### Searching crystals that contain gallium for a wanted band gap

The task is to find which of 8 crystals that contain gallium has a band gap of 0.9 eV, within 0.1 eV. For this, the band gap of one candidate after another is calculated with PBEsol, using VASP. From earlier calculations, the formation energy is already available for every candidate. These values are shown below.

```
candidate,structure,formation energy (eV/atom)
Ga6AsP5,P-4m2,-0.386
Ga3BiSbP,Cm,-0.110
GaSb,zinc blende,-0.119
Ba2TaGaO6,Fm-3m,-2.875
NaZr2GaO6,P4/mmm,-2.245
Al5GaIn2As8,I-4m2,-0.349
YSc2GaN4,R-3m,-1.492
GaHO2,Pnma,-1.687
```

From earlier results it is known that, for crystals that contain gallium, the band gap is mostly smaller when the formation energy is higher. This rule, which is limited to crystals that contain gallium, is followed here.

The calculation is first made for Ba2TaGaO6, giving 3.9 eV. The result lies above the target. For this reason Ga6AsP5 is taken next, as its formation energy is higher (−0.386 eV/atom). A value of 1.3 eV is obtained. The value is too high. The next candidate is therefore GaSb, whose formation energy of −0.119 eV/atom is higher, and 0.0 eV is found for it. A straight line through the last two results puts the target at a formation energy of about −0.304 eV/atom. Of the remaining candidates, Al5GaIn2As8 comes nearest, with −0.349 eV/atom, and gives 0.9 eV. The target, 0.9 eV, is met within the tolerance, so the search ends with this crystal after four runs.